The aim here is to find the strain along [100] under uniaxial stress for which ZnIn2O4 (Pnma) has a minimum direct gap of 1.235 eV, to within 0.007 eV. Calculations were carried out with VASP at the r2SCAN level. The atomic positions and cell parameters used were those obtained from a previous PBEsol relaxation. Runs are available at -2.4, -1.2, 0, +1.2 and +2.4 % and at no other settings.

The initial setting of +1.2 % results in 1.194 eV. The value falls short of the target. To establish the direction of change, we ran a second calculation at 0 %, which yields 1.231 eV. This lies within the tolerance, and the search ends here.